Identifying a crystal of suitable density among crystals of the CsCl type

The task is to identify which of 16 crystals of the CsCl type reaches a density of 8.0 g/cm³ within 0.4 g/cm³. Calculations with LDA in SIESTA 5.4.2 treat one candidate at a time. The mean atomic mass of each candidate is already known and is listed below.

| candidate | mean atomic mass (u) |
|---|---|
| PdSi | 67 |
| FeNi | 57 |
| VMn | 53 |
| FeAg | 82 |
| CoW | 121 |
| ScPt | 120 |
| CoPt | 127 |
| GaNi | 64 |
| InNi | 87 |
| AlNi | 43 |
| AgF | 63 |
| VCr | 51 |
| NiSn | 89 |
| CsCl | 84 |
| TaW | 182 |
| TaNb | 137 |

Within crystals of the CsCl type, earlier results link a higher mean atomic mass to a higher density in most cases. The candidates are chosen accordingly.

First, NiSn is calculated, giving a density of 9.7 g/cm³.

This result is too high, so the next candidate has a lower mean atomic mass: PdSi, with 67 u. It gives 8.2 g/cm³.

The crystal therefore meets the requirement, and no further candidate is examined.